For CdSe (zinc blende), we look for the biaxial strain in the (001) plane that gives a mean nearest-neighbour distance of 2.626 Å, accepting a deviation of 0.001 Å. The runs are done with ABINIT at the PBEsol level. Keep in mind that calculations are possible at -1.6, -0.8, 0, +0.8 and +1.6 % and at no other settings.

Run 1 is made at 0 %. Result: 2.634 Å. Known from physics: stretching a crystal usually moves its atoms apart. With the current value too high, the search moves to -1.6 % and obtains 2.626 Å. With 2.626 Å at -1.6 %, the target of 2.626 Å is reached. In total, two runs were needed.